Using PBE in the unnamed code, runs on ScGa2InN4 (Pm) are made at several values of strain along [100] under uniaxial stress until the mean nearest-neighbour distance comes to 2.0171 Å, within 0.0005 Å. Only the settings 0, +1.5, +3 and +4.5 % were available for the calculations.

At 0 %, the result was 2.0086 Å. Given that stretching a crystal usually moves its atoms apart, a value that is too low indicates on which side the next setting should lie. Accordingly, +3 % was chosen and gave 2.0156 Å. The change was in the right direction but insufficient, so the setting was moved further, to +4.5 %. It gave 2.0179 Å. No available setting gives a result within the tolerance. The two settings on either side of the target of 2.0171 Å are +3 % and +4.5 %, and the closer of them is +4.5 %, which gave 2.0179 Å. Linear interpolation between their results indicates a setting of about +4.0 %.

The table below records each of these runs in the sequence in which it was performed.

```
strain (%)  mean nearest-neighbour distance (Å)
0                                        2.0086
3                                        2.0156
4.5                                      2.0179
```